The search covers 8 films that contain rubidium and looks for an ionisation energy of 4.042 eV, allowing 0.070 eV. Candidates are calculated singly with PBEsol, using GPAW. As a starting point, the workflow draws on earlier calculations of the band gap, listed here for every candidate.

```
candidate          crystal structure                     film  band gap (eV)
RbPC2N2(100)                       –    9 Å, P at the surface          2.824
Rb2CaH4(001)                  I4/mmm                   14.6 Å          3.022
Rb2Ag5Br7(110)                     –  14 Å, Rb at the surface          0.844
Rb2LiRhCl6(10-10)              P-3m1                    6.0 Å          1.670
CsRbSnF6(11-20)                 P3m1                    9.3 Å          5.102
RbBr(110)                  CsCl type                    8.6 Å          3.639
Rb2CaHfSe4(010)                 C2/m                   10.1 Å          0.295
RbF(001)                   rock salt                   16.8 Å          5.037
```

The choice is guided by earlier results for films that contain rubidium, where the ionisation energy is mostly higher when the band gap is larger. Beginning with RbF(001), the workflow obtains an ionisation energy of 5.753 eV. Since the result lies above the target, a crystal with a smaller band gap is taken next: Rb2CaH4(001), at 3.022 eV, which gives 4.029 eV. This crystal is therefore the one the search was looking for, and the search ends after two runs.